Dependence of the in-plane stress of Cu2ZnSnSe4 (I-42m) on biaxial strain in the (001) plane

At which biaxial strain in the (001) plane does the in-plane stress of Cu2ZnSnSe4 (I-42m) come to 1.18 GPa, within 0.10 GPa? The question is addressed by calculations with LDA, carried out in CP2K. Because the runs were restricted to -1.6, -0.8, +0.8 and +1.6 %, intermediate settings are not considered here.

The first run, at −1.6 %, gives −1.34 GPa. As the result is too low and more stretching needs more tensile stress, the search moves to +0.8 %. That run gives 0.61 GPa.

Drawing a straight line through the two most recent results puts the target near +1.50 %. The closest setting that can be used, +1.6 %, yields 1.18 GPa. In total three runs were needed, as this result falls within the tolerance.